Here 11 crystals of three elements are checked one at a time for a density of 10.103 g/cm³, to within 0.300 g/cm³, using MACE-MPA-0 in MACE 0.3.16.

For guidance, here is the known mean atomic mass of each candidate.

```
candidate         mean atomic mass (u)
LuAlO3 (R-3c)                    49.99
NbSnS4 (Cmmm)                    56.64
Ti2NbN3 (I4/mmm)                 38.44
Zr3SiO8 (Cmmm)                   35.81
Hf3SnO8 (I-42m)                  65.18
MgWO4 (P2/c)                     45.36
In3Ag3Sb2 (Pmm2)                113.95
InSbTe3 (Immm)                  123.88
NiPtMo2 (P2/m)                  111.42
GaFe2B2 (Cmmm)                   40.61
HfTaN (P4/nmm)                  124.48
```

In earlier results for crystals of three elements, the density was mostly higher where the mean atomic mass was higher. This helps decide which candidate to try. The search opens with MgWO4, whose density is 6.538 g/cm³. That is too low, so next is a crystal with a higher mean atomic mass. This is NiPtMo2, at 111.42 u, and it gives 12.736 g/cm³. That is too high, so next is a crystal with a lower mean atomic mass. This is Hf3SnO8, at 65.18 u, and it gives 9.460 g/cm³. After three runs, nothing fits. Judging from the results and the search rule, the mean atomic mass we need should lie between 65.18 u and 111.42 u, and no candidate left to try has a value there. Nearest was Hf3SnO8, with 9.460 g/cm³.